Finding the pressure at which Al2GaB3N6 (P3m1) reaches a target density

For Al2GaB3N6 (P3m1), the pressure giving a density of 4.11 g/cm³ within 0.01 g/cm³ is located with rev-vdW-DF2 calculations in VASP 6.6.1. The accessible settings are limited to 0, 2, 4 and 6 GPa.

The first run, at 0 GPa, gives 4.01 g/cm³.

The current value is too low, and pressure raises the density. Accordingly, 2 GPa is tried next and yields 4.06 g/cm³.

A linear estimate from the last two runs puts the target at about 4.0 GPa. The nearest setting available is 4 GPa, which gives 4.11 g/cm³.

This lies within tolerance, so the search stops after three runs.

For reference, the complete sequence of runs is tabulated below.

```
pressure (GPa)  density (g/cm³)
0                          4.01
2                          4.06
4                          4.11
```